Calculations with r2SCAN in the unnamed code were used to find the pressure at which the lattice parameter a of SrBi2O6 (P-31m) is 5.489 Å, within 0.004 Å. The setting can only take the values 0, 3, 6, 9 and 12 GPa.

Starting at 0 GPa gives 5.571 Å.

The value so far is too high. Since pressure usually shortens the lattice parameters, the next setting to try is 6 GPa, which gives 5.522 Å.

The last two runs, joined by a straight line, reach the target at roughly 10.0 GPa. At 9 GPa, the nearest possible setting, the result is 5.505 Å.

Fitting a line through the last two results puts the target near 11.8 GPa. I ran the nearest setting, 12 GPa: 5.491 Å.

That is close enough to 5.489 Å to be within the tolerance, so no further runs are needed.